Calculations with r2SCAN in the unnamed code, done one candidate at a time, are used to find which of 13 crystals of space group Cm that contain arsenic has a bulk modulus of 66 GPa within 3 GPa.

Known values of the mean nearest-neighbour distance from earlier calculations are collected for all candidates here.

\begin{tabular}{lr}
\hline
candidate & mean nearest-neighbour distance (Å) \\
\hline
Al4SbAsP2 & 2.4212 \\
Al3In3SbAs4P & 2.4861 \\
In4SbAsP2 & 2.6043 \\
Al5Ga3Sb4As4 & 2.5251 \\
Al2B4Sb2As3P & 2.1762 \\
AlGaIn2AsP3 & 2.4401 \\
Ga4SbAsP2 & 2.4077 \\
AlGaInAs3 & 2.4813 \\
B6AsN5 & 1.6060 \\
In6SbAs4P & 2.6252 \\
B4SbAsP2 & 2.0057 \\
Al5Ga3As4P4 & 2.3651 \\
Al2B4Sb2AsP3 & 2.1284 \\
\hline
\end{tabular}

Within crystals of space group Cm that contain arsenic, earlier results link a larger mean nearest-neighbour distance to a lower bulk modulus in most cases, which guides the choice of candidates.

1. A first calculation, for Al2B4Sb2As3P, yields 100 GPa.
2. With the result too high, Al5Ga3As4P4 is chosen for its larger mean nearest-neighbour distance of 2.3651 Å. It returns 74 GPa.
3. Joining the two latest results by a straight line points to a mean nearest-neighbour distance of roughly 2.4232 Å. Al4SbAsP2, with 2.4212 Å, is nearest among those left and yields 75 GPa.
4. Against expectation, the result for Al4SbAsP2 moves away from the target, so mean nearest-neighbour distance is not the only influence. Since the result exceeds the target, AlGaInAs3 follows, its mean nearest-neighbour distance being larger at 2.4813 Å. The result is 68 GPa.

This crystal matches the target of 66 GPa and is the one that was looked for. The search ends after four runs.